### Screening crystals that contain copper for a target maximum zone-centre phonon frequency without LO shift

This search covers 12 crystals that contain copper. We seek a maximum zone-centre phonon frequency without LO shift of 225.44 cm⁻¹ within 10.00 cm⁻¹. Each candidate is calculated in turn with PET-OMAD-S in UPET 0.3.1.

Below, each candidate appears with its known mean atomic mass.

| candidate | structure | mean atomic mass (u) |
|---|---|---|
| ZnCuAgSnS4 | I-4 | 60.5 |
| CuInS2 | I-42d | 60.6 |
| KCu2BN2 | I4/mmm | 34.2 |
| HfCu | Cm | 121.0 |
| GaCuC | half-Heusler | 48.4 |
| ScAlCu2 | Heusler | 49.8 |
| Cs2AlCuCl6 | P-3m1 | 56.9 |
| AlCuAg | Imma | 66.1 |
| CuIr | P-1 | 127.9 |
| HfCu | CsCl type | 121.0 |
| In7Cu2Ag2Au | P2 | 112.0 |
| ZnCu2GeTe4 | I-42m | 96.9 |

In earlier results for crystals that contain copper, a lower maximum zone-centre phonon frequency without LO shift mostly comes with a higher mean atomic mass. Candidates are chosen with this in mind. First, ZnCuAgSnS4: the maximum zone-centre phonon frequency without LO shift is 325.76 cm⁻¹. Since the value is too high, we try AlCuAg. Its mean atomic mass of 66.1 u is higher. The result is 475.18 cm⁻¹. The result for AlCuAg moved away from the target, against the rule of thumb. So mean atomic mass is not all that counts. The search goes on. Since the value is too high, we try In7Cu2Ag2Au. Its mean atomic mass of 112.0 u is higher. The result is 198.11 cm⁻¹. Linear estimate: a mean atomic mass of about 107.5 u. Nearest remaining candidate: ZnCu2GeTe4, at 96.9 u. Result: 218.76 cm⁻¹. It meets the target within the tolerance. The search ends after four runs.